### Picking one crystal from crystals of space group P2/m by its mean nearest-neighbour distance

Using r2SCAN in VASP, candidates from 14 crystals of space group P2/m are calculated in turn to find a mean nearest-neighbour distance of 2.90 Å, within 0.04 Å.

The table gives the mean atomic mass of each candidate, known in advance.

```
candidate   mean atomic mass (u)
Co2CuPtO4                  55.06
IrRuMo2O8                  51.10
GaCdS2Cl                   56.34
HfTaC2                     95.87
Sc3AlIn2N6                 39.63
AlCdS2Cl                   47.79
ReSnTe4                   135.89
ScInCu2O4                  43.86
Sn6SeS5                    79.29
GaInTeSe                   97.78
Y2AlGaN4                   41.32
LuScIn2N4                  63.20
TiCu3O4                    37.81
Nb3WO8                     49.21
```

For crystals of space group P2/m, earlier calculations found a larger mean nearest-neighbour distance mostly where the mean atomic mass is higher. The next candidate is picked on that basis.

LuScIn2N4 is calculated first and gives 2.31 Å. Since the value is too low, GaInTeSe is tried next for its higher mean atomic mass of 97.78 u. It gives 2.89 Å. Close enough to 2.90 Å, so this crystal is the one looked for.